Which biaxial strain in the (001) plane gives Mo2Te3Se (Pm) a density of 7.566 g/cm³, to within 0.009 g/cm³? This is determined by calculations with LDA in CP2K. Calculations are limited to -1, 0, +1 and +2 %.

Starting at 0 % gives 7.676 g/cm³.

Because stretching a crystal usually lowers its density, a value that is too high calls for a move toward +1 %. That run gives 7.612 g/cm³.

From the last two runs, a linear estimate gives roughly +1.7 %. The closest setting that can be used is +2 %. It yields 7.560 g/cm³.

This is within the tolerance, and the search ends after three runs.